The aim of this part of the work was to locate the pressure for which the minimum direct gap of H15C14SO (P-1) equals 0.78 eV within a tolerance of 0.01 eV. The calculations were carried out with SCAN in VASP 6.6.1. The crystal structures used in these calculations had been relaxed beforehand with r2SCAN+D3(BJ). Since runs are possible only at 0, 1, 2 and 4 GPa, the answer is restricted to these values.

The first calculation, at 0 GPa, gives 0.92 eV.

With the first run at the edge of the range giving too high a value, the search could continue in one direction only, and the run at 2 GPa then gave 0.78 eV. This value lies within the tolerance, so the search was complete after two runs.